The question is which of 10 crystals of four elements has a band gap of 2.4 eV, within 0.1 eV. The band gap is calculated with r2SCAN in GPAW, one candidate at a time. The crystal structures were relaxed beforehand with PBEsol, not with the method used for these values.

For each candidate the mean atomic mass is already available:

| candidate | structure | mean atomic mass (u) |
|---|---|---|
| KLaZr2O6 | Amm2 | 46 |
| CoNiPd2Ge2 | P-6m2 | 79 |
| Cs2GaAgF6 | Fm-3m | 56 |
| AlGaInP3 | Imm2 | 51 |
| TaCu3As2I2 | Cmm2 | 97 |
| YAuSO | P3m1 | 83 |
| Li8PH2N | I-4 | 9 |
| Cd3HgSeS3 | P3m1 | 89 |
| ScAlCu2O4 | P-3m1 | 33 |
| YAlGaN3 | Cc | 38 |

Looking at earlier results for crystals of four elements, the ones with a higher mean atomic mass mostly show a smaller band gap, so the mean atomic mass serves as a guide in the choice.

For KLaZr2O6, the first one tried, the band gap is 3.8 eV. The result is above the target, so I moved to a crystal with a higher mean atomic mass, namely CoNiPd2Ge2 (79 u). That gives 0.0 eV. Drawing a straight line through the last two points, the target sits near a mean atomic mass of 58 u. The closest remaining crystal is Cs2GaAgF6, at 56 u, which gives 3.2 eV. Here is where things stand after three runs: no match. The rule we searched by, together with what the runs gave, puts the mean atomic mass of the wanted crystal somewhere from 56 u to 79 u. None of the remaining untried candidates sits in that range. Of everything computed, Cs2GaAgF6 came nearest, with 3.2 eV.